# Solving for pressure at a prescribed lattice parameter a of La2Ti3ZnO10 (I-4m2)

Target: a lattice parameter a of 3.8114 Å within 0.0020 Å for La2Ti3ZnO10 (I-4m2). Variable: pressure. Calculations: PBE, Quantum ESPRESSO. Given: calculations can be carried out at 0, 4, 8 and 12 GPa and at no intermediate or further setting.

Run 1 (0 GPa): 3.8404 Å. Result so far: too high. Known relation: pressure usually shortens the lattice parameters. Next setting accordingly: 8 GPa. Value: 3.8141 Å. Since the last step did not go far enough, the next run is further on, at 12 GPa. Result: 3.8064 Å. Between 8 GPa and 12 GPa there is no further setting, and the target of 3.8114 Å lies between their results. Neither result is within the tolerance. The best available is 8 GPa, which gives 3.8141 Å. Interpolating linearly gives an estimate of about 9.4 GPa for the target.